Which share of Ti replaced by V gives Ti2N (I4_1/amd) the wanted lattice parameter c

This search looks for the share of Ti replaced by V at which the lattice parameter c of Ti2N (I4_1/amd) comes to 8.7161 Å, within 0.0100 Å, using HSEsol in the unnamed plane-wave code. For this question, the workflow performs runs at 0, 5, 12.5 and 25 % and at no intermediate setting.

We start at 12.5 % and obtain 8.6561 Å. Too low, and with only one run the right direction is unclear, so we probe 5 %, which returns 8.7137 Å. With the result inside the tolerance around the target of 8.7161 Å, the search finishes after two runs.